Matching a required volume per atom within a set of crystals of space group C2/m

Our goal is a crystal with a volume per atom of 18.142 Å³, allowing 0.600 Å³ either way. There are 14 crystals of space group C2/m to choose from, and each calculation, done with PBE+D3(BJ) in the unnamed code, covers one of them.

For every candidate the mean atomic mass is already known. Here it is:

| candidate | mean atomic mass (u) |
|---|---|
| TaWSe4 | 113.4 |
| BiBr | 144.4 |
| HfTeSe | 128.4 |
| Ga4GeTe8 | 105.6 |
| Ga4GeO8 | 36.9 |
| Sb4Te3Se3 | 110.7 |
| Ga4GeS8 | 46.8 |
| WMoSe4 | 99.3 |
| GaInSe2 | 85.6 |
| ZrHfS4 | 66.3 |
| WMoS4 | 68.0 |
| Bi4Te3S3 | 131.5 |
| Ga4GeSe8 | 75.6 |
| VPtSe2S2 | 78.0 |

To choose the next candidate, we use a trend from earlier results for crystals of space group C2/m: where the mean atomic mass is higher, the volume per atom is mostly larger too.

As a first try we take GaInSe2. The calculated volume per atom is 24.523 Å³.

That's above the target. Next is Ga4GeS8, whose mean atomic mass is lower at 46.8 u, and it gives 20.764 Å³.

Since the result exceeds the target, the next candidate has a lower mean atomic mass. This is Ga4GeO8 (36.9 u), which gives 11.117 Å³.

At this point the exercise has a clear outcome. Following the rule, the wanted crystal should have a mean atomic mass from 36.9 u to 46.8 u, but no untried candidate lies in that interval. Of the crystals we did compute, Ga4GeS8 came nearest, with 20.764 Å³. In all, the search took three runs.